Among 8 films with (001) faces, one is sought whose electron affinity lies within 0.200 eV of 3.840 eV. The electron affinity is obtained candidate by candidate from PBE calculations in VASP 6.6.1. The calculations start from structures relaxed beforehand with LDA. For each candidate, the band gap has already been calculated. The values are as follows.

| candidate | crystal structure | film | band gap (eV) |
|---|---|---|---|
| Sc2AlN3(001) | Cmcm | 8.7 Å | 0.6 |
| LiF(001) | rock salt | 17.6 Å | 6.9 |
| SiO2(001) | P4_12_12 | 6.9 Å | 3.7 |
| NaF(001) | rock salt | 4.5 Å | 5.7 |
| Ti3S2O4(001) | – | 9 Å, S at the surface | 0.5 |
| TiO2(001) | – | 9 Å, O at the surface | 2.5 |
| TaNO(001) | P2_1/c | 5.1 Å | 2.0 |
| AlGaO3(001) | C2/m | 11.0 Å | 1.7 |

Among films with (001) faces, a larger band gap has mostly gone with a smaller electron affinity in earlier results, and the choice is guided by this.

Starting with NaF(001), one obtains 1.105 eV.

The result falls short of the target. The next candidate is therefore TaNO(001), whose band gap is smaller at 2.0 eV, and it yields 4.859 eV.

From the last two results, a linear estimate suggests a band gap of about 3.0 eV. The remaining candidate nearest to this is TiO2(001) (2.5 eV), giving 3.782 eV.

The result falls within the tolerance of the target, so this is the crystal being sought.